Which of 10 crystals with the cubic perovskite structure that contain chlorine has a lattice parameter a of 4.976 Å, within 0.020 Å? We calculated the lattice parameter a with PBE in VASP, one candidate at a time. Below, each candidate is listed together with its known mean atomic mass.

```
candidate,mean atomic mass (u)
KHgCl3,69
RbHgCl3,78
LiHgCl3,63
TlCdCl3,85
CsCuCl3,61
NaHgCl3,66
CsTlCl3,89
CsHgCl3,88
RbPbCl3,80
RbEuCl3,69
```

Among crystals with the cubic perovskite structure that contain chlorine, a higher mean atomic mass has mostly been found together with a larger lattice parameter a in earlier results, and the selection of candidates was guided accordingly.

The calculation for KHgCl3, taken first, gives 5.339 Å. Since the result is too high, CsCuCl3, whose mean atomic mass is lower at 61 u, was calculated next, giving 4.987 Å. As this value matches the target within the tolerance, the search ends with this crystal, after two runs in total.